This search looks for the biaxial strain in the (001) plane at which the band gap of Sc3InN4 (Pm-3m) equals 1.25 eV within 0.01 eV. Each run is an mBJ calculation in VASP. For the structures, I used the result of a relaxation with PBE done before these runs. Only the following settings can be used for a run: -2.4, -1.6, -0.8 and 0 %.

Starting at -1.6 %, I get 1.19 eV. Since the result is too low and one point does not show the direction, I add a run at 0 %. It yields 1.31 eV.

A straight line through the last two runs reaches the target at about -0.80 %. The nearest available setting is -0.8 %, which gives 1.25 eV. With that, the target is met and no further runs are needed.